We look for the biaxial strain in the (001) plane that gives Rh3OsB8 (Amm2) a mean nearest-neighbour distance of 1.870 Å, to within 0.002 Å. Each run is an LDA calculation in the unnamed plane-wave code. Only a limited set of settings is available. It consists of -2.4, -1.6, -0.8 and 0 %.

We start at -0.8 %. The result is 1.890 Å. Here the result is too high. It is known that stretching a crystal usually moves its atoms apart. Following this, we try -1.6 %. It yields 1.879 Å. By a straight line through the last two points, the target lies at about -2.25 %. The run at -2.4 %, the nearest setting, gives 1.869 Å. Close enough. The target of 1.870 Å is reached, and the search ends after three runs.